The biaxial strain in the (001) plane at which the volume per atom of PtIrSi2 (P2_1/m) equals 15.03 Å³, to within 0.03 Å³, is found by calculations in VASP with PBE. The calculations are restricted to the settings -1.5, -0.75, 0, +0.75 and +1.5 %.

Starting at 0 % gives 14.92 Å³. The value so far is too low. Since stretching a crystal usually gives it more volume, the next run uses +0.75 %. It gives 15.05 Å³. This meets the target 15.03 Å³ within the tolerance. The search ends, having taken two runs.